### Finding the pressure that gives Na2Li2TeSe3 (P3m1) a chosen density

Our task is to find the pressure for which the density of Na2Li2TeSe3 (P3m1) comes to 3.92 g/cm³, allowing a deviation of 0.01 g/cm³. The calculations are done with PBEsol in GPAW 26.7.0. The calculations can only be run at the following settings: 0, 0.5, 1 and 1.5 GPa.

At 0.5 GPa, the starting point, the calculation yields 3.86 g/cm³. The result so far is too low. Since pressure raises the density, the next setting should lie on the side that corrects this, so we ran 1.5 GPa, which gave 3.98 g/cm³. A straight line through the last two runs reaches the target at about 1.00 GPa. The nearest available setting is 1 GPa, which gives 3.92 g/cm³. This result meets the target within the tolerance, so we stopped the search at this point.